# Selecting one of the crystals that contain yttrium by its formation energy

Among 10 crystals that contain yttrium, we seek one whose formation energy is -0.766 eV/atom, to within 0.060 eV/atom. Each candidate is calculated in turn with PBE, using GPAW. We have at our disposal the mean atomic mass of each candidate, listed in the table below.

```
candidate          mean atomic mass (u)
Y5Si3H (P6_3/mcm)                    59
YZn5 (P6/mmm)                        69
Y2Sc2AlIn3N8 (P2)                    47
Y3Sc2AlN6 (P2/m)                     39
LaY7H8O8 (P4mm)                      37
YScInN3 (Imm2)                       48
YScAl8In2N12 (Cm)                    31
YGa2 (P6/mmm)                        76
YNi5 (P6/mmm)                        64
YScN2 (P4/mmm)                       40
```

Earlier results for crystals that contain yttrium show that those with a higher mean atomic mass mostly have a higher formation energy as well. This guides the choice of the next candidate.

The search starts at Y3Sc2AlN6, whose calculated formation energy is -1.551 eV/atom. This is too low, so a crystal with a higher mean atomic mass is taken next: Y5Si3H, with a mean atomic mass of 59 u. It gives -0.751 eV/atom. This crystal is therefore the one sought, and the search ends here.